## CsPbBr3 (cubic perovskite): choosing the strain along [111] under uniaxial stress to reach a given volume per atom

Calculations with Quantum ESPRESSO 7.5 at the PBE level were used to find the strain along [111] under uniaxial stress for which the volume per atom of CsPbBr3 (cubic perovskite) lies within 0.010 Å³ of 43.458 Å³. Only a fixed set of settings could be run, namely -1.6, -0.8, 0, +0.8 and +1.6 %.

A first run at 0 % resulted in 43.343 Å³. It is known that stretching a crystal usually gives it more volume. Because the current value was too low, this pointed to +0.8 % as the next setting, and the run there gave 43.416 Å³.

A straight line through the last two runs reaches the target at about +1.26 %. The nearest available setting is +1.6 %, and it gave 43.486 Å³. The search ended without a match. The target of 43.458 Å³ falls between the results for the neighbouring settings +0.8 % and +1.6 %, but both lie outside the tolerance. I report +1.6 % as the closest, at 43.486 Å³, and linear interpolation places the target near +1.28 %.